Finding the share of V replaced by Nb at which the density of V (bcc) is 7.5 g/cm³, within 0.1 g/cm³, took several PBE calculations in VASP, which I describe below. Bear in mind that the calculations can be set up at 0, 25, 50, 75 and 100 % and at no other settings.

My starting point was 100 %, and the result there was 8.5 g/cm³. Because the run at the end of the range already gave too high a value, the remaining candidates all lay on one side of it. Of those, 50 % was next, and it gave 7.5 g/cm³. Since this lies within the tolerance, the search was complete after two runs.